Worked example: choosing from crystals that contain titanium by density

Which of 11 crystals that contain titanium has a density of 6.992 g/cm³, to within 0.200 g/cm³? The density is calculated with r2SCAN in the unnamed code, one candidate at a time.

Each candidate's mean atomic mass is available in advance, and the values are set out below.

```
candidate,structure,mean atomic mass (u)
TiMo2SiC4,P3m1,39
Zr3Ti3SiGe2,P-62m,66
Ti3C2F,P-4m2,31
TiNbCu2,Pmmm,67
Ti2Al3C4,P6_3/mmc,25
TiAg3,P6_3/mmc,93
HfTiGe2O8,I-4,42
Ti2InN,R3m,56
TiTaN2,Cm,64
HfTi2Nb3N6,Pmm2,53
TiC,zinc blende,30
```

Earlier results for crystals that contain titanium show that those with a higher mean atomic mass mostly have a higher density. We use this to guide the choice.

The first candidate is Ti2Al3C4, whose density comes out at 3.859 g/cm³.

The target has not been reached, and so the next choice is TiTaN2, with a higher mean atomic mass (64 u). This gives 8.486 g/cm³.

The straight line through the last pair of results reaches the target at a mean atomic mass of about 51 u. We therefore take HfTi2Nb3N6, whose mean atomic mass is 53 u, and find 8.374 g/cm³.

Since the value is too high, we choose TiMo2SiC4, with a lower mean atomic mass of 39 u, and obtain 5.336 g/cm³.

A straight line through the last two results puts the target at a mean atomic mass of about 47 u. Of the candidates left, HfTiGe2O8 (42 u) comes nearest, and it gives 6.987 g/cm³.

With this result we have found the crystal sought, and the search ends.